Using UPET with PET-MAD-S 1.6, we search for the share of Au replaced by Pd that brings the density of Au (fcc) to 15.30 g/cm³ within 0.30 g/cm³. The accessible settings are restricted to 0, 25, 50, 75 and 100 %.

A first calculation at 75 % returns 13.70 g/cm³. This is too low, and one run does not show which direction raises it. A second run at 100 % gives 11.87 g/cm³. Linear estimation from the two latest runs gives about 53 %. The nearest available setting is 50 %, which returns 15.44 g/cm³. The result is close enough to the target of 15.30 g/cm³, so no further runs are needed.